This workflow searches 13 crystals that contain arsenic for one whose minimum direct gap equals 1.148 eV to within 0.080 eV, calculating candidates one after another with HISS in the unnamed code. Structural relaxation was carried out earlier with r2SCAN, and the relaxed structures served as input for these calculations.

The table below gives the mean atomic mass of each candidate, which is available before the search begins.

```
candidate,structure,mean atomic mass (u)
Al3InAs4,Amm2,61.93
CuAsS2,Pnma,50.65
Ga3InAs2P2,P3m1,66.97
Ga6AsN5,P31m,46.94
Al7As6P,R3m,47.81
Al6SbAs3P2,P3m1,47.53
GaIn2As2P,I-4m2,80.03
In6AsN5,P31m,69.49
BaZn2As2,I4/mmm,83.59
GaB2As3,P3m1,52.68
Ga4In3As7,R3m,81.99
GaIn2SbAs2,I-4m2,95.16
BeAl2SiAs4,I-42m,48.84
```

Earlier results for crystals that contain arsenic indicate that a higher mean atomic mass mostly goes with a smaller minimum direct gap, and the workflow uses this to choose among the candidates.

The first calculation, for GaB2As3, yields 1.632 eV. With the last result too high, Al3InAs4 is chosen next for its higher mean atomic mass of 61.93 u. Its calculation gives 2.203 eV. Here the rule of thumb fails: Al3InAs4 moves the result away from the target, showing that the mean atomic mass alone does not determine it. The workflow continues with another candidate. Since the result lies above the target, a crystal with a higher mean atomic mass is taken next: BaZn2As2, at 83.59 u, which gives 1.016 eV. Drawing a straight line through the two most recent results places the target near a mean atomic mass of 81.18 u. The nearest remaining crystal is Ga4In3As7, at 81.99 u, which yields 0.844 eV. For Ga4In3As7 the value moved away from the target, which the rule of thumb did not predict. The mean atomic mass therefore does not decide the outcome alone, and the search continues. With the last result too low, GaIn2As2P is chosen next for its lower mean atomic mass of 80.03 u. Its calculation gives 1.189 eV. The result matches the target of 1.148 eV within the tolerance, so the search stops with this crystal.